## Which of the crystals of two elements has the wanted elastic constant C11

This search looks among 14 crystals of two elements for one with an elastic constant C11 of 283 GPa, within 10 GPa. Candidates are calculated one by one with PET-MAD-S 1.6 in UPET. Earlier calculations report the volume per atom for all candidates. The values are collected in the following table.

<table>
<tr><th>candidate</th><th>volume per atom (Å³)</th></tr>
<tr><td>SrLa (WC type)</td><td>42.57</td></tr>
<tr><td>Ta3Nb2 (I4/mmm)</td><td>18.18</td></tr>
<tr><td>SrPt2 (cubic Laves)</td><td>19.96</td></tr>
<tr><td>WSe3 (P6/mmm)</td><td>31.19</td></tr>
<tr><td>Zr7Nb2 (P-6m2)</td><td>22.04</td></tr>
<tr><td>Ge5Pb3 (P3m1)</td><td>28.86</td></tr>
<tr><td>InP (wurtzite)</td><td>25.72</td></tr>
<tr><td>AlMo3 (P4/mmm)</td><td>15.27</td></tr>
<tr><td>Ca3Al (Fm-3m)</td><td>31.13</td></tr>
<tr><td>Nb3N2 (R-3m)</td><td>12.57</td></tr>
<tr><td>ZnTe (rock salt)</td><td>23.55</td></tr>
<tr><td>TiNb3 (P4/mmm)</td><td>17.93</td></tr>
<tr><td>Li3In (Fm-3m)</td><td>18.34</td></tr>
<tr><td>Ta7Nb (Im-3m)</td><td>18.17</td></tr>
</table>

Among crystals of two elements, a larger volume per atom mostly goes with a lower elastic constant C11. This follows from earlier results and guides the search.

For Nb3N2, the first candidate, the calculated elastic constant C11 is 332 GPa. The result is above the target. The next choice is TiNb3, with a larger volume per atom of 17.93 Å³. It gives 144 GPa. A straight line through the last two points suggests a volume per atom of about 13.97 Å³. The candidate left that comes nearest is AlMo3, with 15.27 Å³. It gives 279 GPa. The value fits the target within the tolerance. The search ends after three runs.